We look for the biaxial strain in the (100) plane that brings the minimum direct gap of TiGeO4 (Cmmm) to 1.20 eV, allowing a deviation of 0.01 eV. Each run uses PW91 in GPAW. Runs are possible at -2, -1, 0, +1 and +2 % and at no other setting.

A first run is made at -1 %, and it gives 1.26 eV. The value is above the target. With only one run, the direction is not yet known, so we try +1 % as well and obtain 1.14 eV.

A linear estimate based on the last two runs gives about 0.0 %. Running at the nearest setting, 0 %, yields 1.20 eV. The run at 0 % gives 1.20 eV, within the allowed range around 1.20 eV. So the answer is 0 %, found in three runs.